Searching crystals of space group P6_3mc that contain tellurium for a desired band gap

Our target is a band gap of 1.649 eV, within 0.070 eV, among 10 crystals of space group P6_3mc that contain tellurium. Candidates are calculated one at a time with PBE in GPAW. The volume per atom of each candidate is known from earlier calculations and is listed below.

| candidate | volume per atom (Å³) |
|---|---|
| K6HgTe4 | 41.6 |
| Cd4Te3Se | 34.2 |
| HgZnTe2 | 32.9 |
| Zn2TeS | 24.6 |
| Cd3Te2Se | 33.7 |
| K6MgTe4 | 41.2 |
| K6ZnTe4 | 40.0 |
| K6CdTe4 | 41.4 |
| CaGa2GeTe | 27.2 |
| Zn3Te2Se | 27.4 |

Earlier results for crystals of space group P6_3mc that contain tellurium show that those with a larger volume per atom mostly have a larger band gap, and we use this to guide the choice among them.

1. The first candidate is Cd3Te2Se, with a band gap of 0.287 eV.
2. Since the value is too low, the next candidate should have a larger volume per atom. We chose K6CdTe4, with 41.4 Å³, and found 1.672 eV.

This meets the target of 1.649 eV within the tolerance, so the search ends with this crystal.